In this example we want to find the strain along [110] under uniaxial stress at which the Fermi velocity of Ta (bcc) comes to 5.81 ×10⁵ m/s, within 0.01 ×10⁵ m/s. We answer this with calculations using PBEsol in Elk 10.4.9. Before these calculations, the crystal structures had already been relaxed with a different method, r2SCAN. Only 0, +0.8, +1.6 and +2.4 % are available as settings for the runs, and any answer must be chosen from among them.

To get started, we calculate at 0 % and obtain 5.96 ×10⁵ m/s.

Since the first run sat at the edge of the available settings and its value was too high, all remaining candidates lie on one side. Of these, +0.8 % comes next, and it gives 5.92 ×10⁵ m/s.

If we draw a straight line through the two most recent results, it meets the target near +3.00 %. We therefore run at +2.4 %, the closest available setting, and get 5.80 ×10⁵ m/s.

This is close enough to 5.81 ×10⁵ m/s to count as a match, so no further runs are needed. In total we made three runs.